The target is an ionisation energy of 5.245 eV, within 0.040 eV, among 13 films that contain tellurium. We evaluate the candidates singly with PBE in CP2K.

The table below lists the band gap of every candidate from earlier calculations.

```
candidate	crystal structure	film	band gap (eV)
SnPbTeS(11-20)	R3m	8.8 Å	0.96
CuAgAs2Te2(100)	Pmn2_1	6.5 Å	0.69
InAuTe2(11-20)	R3m	4.6 Å	1.48
CaHfTeO2(100)	I4mm	3.8 Å	1.68
Sb4Te5Se(010)	Cm	6.3 Å	0.53
CdSnTe2(11-20)	R-3m	4.5 Å	0.83
KInTe2(101)	I4/mcm	5.7 Å	1.82
Y2Te2O(11-20)	P-6m2	8.0 Å	0.88
ZnCd3HgTe5(11-20)	R3m	9.2 Å	1.25
Li6TeO6(10-11)	R-3	10.0 Å	2.59
Zn3Cd2Te3Se2(11-20)	R3m	8.7 Å	1.56
CuBiTeO(100)	P4/nmm	8.1 Å	0.18
TlSbTe2(11-20)	R-3m	4.5 Å	1.20
```

The search draws on earlier results for films that contain tellurium, in which the ionisation energy is mostly higher where the band gap is larger.

We begin with TlSbTe2(11-20), which gives 4.678 eV.

Since the value lies below the target, we choose a larger band gap and calculate KInTe2(101) (1.82 eV), which gives 4.478 eV.

Contrary to the rule of thumb, KInTe2(101) takes the value further from the target. The band gap alone does not decide the outcome, and we continue. Since the value lies below the target, we choose a larger band gap and calculate Li6TeO6(10-11) (2.59 eV), which gives 5.228 eV.

That matches the target of 5.245 eV, and the search stops after three runs.